Among 11 crystals that contain aluminium, one with a net spin moment per atom of 0.469 μB, within 0.050 μB, is sought. Candidates are calculated one at a time with PBE+U in VASP 6.6.1.

The table below lists the volume per atom of every candidate, taken from earlier calculations.

```
candidate	structure	volume per atom (Å³)
Gd2Al3Ge4	Cmce	19.9
EuAl3Pd2	P6/mmm	18.9
MnAl2O4	spinel	10.2
AlCoHgO4	Imma	11.1
GdAl3BC2	P6_3mc	13.5
AlTlNiF6	P-31c	13.0
VAl2P3O12	C2	14.2
GdAl3Ru	Pm-3m	18.1
Gd2Al6Au2Si3	I4mm	18.8
Eu2AlGe3	Pnma	25.1
GdZn4Al4Fe4	I4/mmm	14.8
```

The choice is guided by earlier results for crystals that contain aluminium, in which the net spin moment per atom is mostly larger where the volume per atom is larger. First, EuAl3Pd2 is calculated, giving 1.207 μB. Since the result is too high, GdZn4Al4Fe4 is taken next, with its smaller volume per atom of 14.8 Å³. It gives 0.035 μB. This result is too low, so a crystal with a larger volume per atom is taken next: GdAl3Ru, with a volume per atom of 18.1 Å³. It gives 0.471 μB. This crystal is therefore the one sought, found after three runs.